Selecting one of the crystals of four elements by its minimum direct gap

The aim was to find, among 17 crystals of four elements, a crystal whose minimum direct gap is 1.35 eV to within 0.10 eV. Each candidate was calculated separately using LDA in VASP. Structural relaxation was carried out separately, with r2SCAN, prior to these calculations. The mean atomic mass of each candidate is already known and is listed below.

| candidate | structure | mean atomic mass (u) |
|---|---|---|
| LiWSbO6 | Imma | 45.39 |
| InGaZnO4 | R3m | 44.85 |
| LaYAl2O6 | P4/mmm | 37.78 |
| LuYAl2O6 | Imm2 | 41.38 |
| Al4GaInAs6 | C222 | 61.83 |
| Al2Cd3SnO8 | Cm | 45.56 |
| LaYSc2O6 | P4/mmm | 41.37 |
| Ba2TaAsO6 | Fm-3m | 62.65 |
| Ba2CdGe2O7 | P-42_1m | 53.69 |
| SrTiBi2O6 | R32 | 64.94 |
| LaLuGa2O6 | I-42m | 54.93 |
| KLaZr2O6 | Amm2 | 45.64 |
| HfZn2SiO6 | R3 | 43.33 |
| Hf2SiGeO8 | Imm2 | 48.81 |
| Zn5TeSe3S | Imm2 | 72.35 |
| NaLiY2Se4 | Cm | 65.45 |
| Rb2NaAlF6 | Fm-3m | 33.49 |

Earlier results for crystals of four elements show that those with a higher mean atomic mass mostly have a smaller minimum direct gap, and this is used to guide the choice of candidates. The calculation for Zn5TeSe3S, the first candidate, gives 0.87 eV. Too low, so NaLiY2Se4 was next, as its mean atomic mass of 65.45 u is lower. The result was 1.40 eV. With this result, the crystal sought has been found, after two runs.